For Mg2Zn2SeS3 (P3m1), the question is which thickness of a film with (11-20) faces gives a minimum direct gap of 2.93 eV, to within 0.02 eV. It is answered with WC calculations in SIESTA. The choice of setting is confined to 3.9, 5.9, 7.9 and 9.8 Å.

At 3.9 Å, the first result is 3.10 eV. An extreme setting was tried first and gave too high a value. The remaining options all lie on one side, so 5.9 Å comes next: 2.92 eV. That meets the target of 2.93 eV within the tolerance, and the search stops after two runs.